## Matching a wanted formation energy within crystals that contain molybdenum

We look for a crystal with a formation energy of -0.2705 eV/atom, give or take 0.0400 eV/atom, among 15 crystals that contain molybdenum. Each candidate is calculated in turn with rev-vdW-DF2 in Quantum ESPRESSO. From earlier calculations, the volume per atom of each candidate is already known. The values are listed below.

```
candidate   structure  volume per atom (Å³)
Mo3TeSe5           Cm                21.459
NbReWMoS8        Pmm2                17.886
NbMo3Se8        P-6m2                20.815
W2Mo2Te7Se         Pm                25.512
Mo2Te2SeS       P-6m2                22.194
TiMoTeSe3      P2_1/m                22.251
WMo3Te6Se2       P3m1                24.279
WMoSe2S2         P3m1                19.287
ReMoTe2Se2      P-6m2                23.270
ZrMo3S8         P-6m2                18.895
TiReMo2Te8      P-6m2                26.157
WMoTeS3            Cm                19.934
Mo3Te2Se4       P-3m1                22.034
TiMo3S8         P-6m2                18.159
TaNbMo2        P4/mmm                16.580
```

Among crystals that contain molybdenum, a larger volume per atom mostly goes with a higher formation energy, according to earlier results. This guided which candidate to try next.

We start with Mo3TeSe5, which gives -0.5961 eV/atom.

The last result falls short, so we go to WMo3Te6Se2, where the volume per atom is larger (24.279 Å³). The calculation gives -0.2624 eV/atom.

This crystal is the one the search was after. Finding it took two runs in total.